Finding the strain along [100] under uniaxial stress that gives As2S3 (P-1) the wanted band gap

We want the strain along [100] under uniaxial stress that brings the band gap of As2S3 (P-1) to 1.572 eV, allowing 0.006 eV either way. Calculations with PBE+D3(BJ) in VASP 6.6.1 settle this. The settings we can compute are limited to -2.25, -1.5, -0.75 and 0 %.

Our first run is at 0 % and gives 1.547 eV. A first run at the outermost setting gave a value that was too low. The only way to go from there is toward the other end, so we tried -0.75 % next and got 1.571 eV. With that, the result is within the tolerance and the search is done.